Pressure as a route to a target lattice parameter c in WMo3S8 (Pmm2)

At which pressure does the lattice parameter c of WMo3S8 (Pmm2) reach 5.433 Å, within 0.003 Å? Calculations with PBE+D3(BJ) in VASP answer this. A run can be set up at 0, 1.5, 3 and 4.5 GPa, but not at any other setting.

A first run at 3 GPa gives 5.412 Å. The current result is too low, and pressure usually shortens the lattice parameters. The search therefore continues with 0 GPa, which gives 5.456 Å. By a linear estimate from the last two runs, the target lies at about 1.6 GPa. The next run uses the nearest setting, 1.5 GPa, and gives 5.433 Å. This is within the tolerance. The search is complete.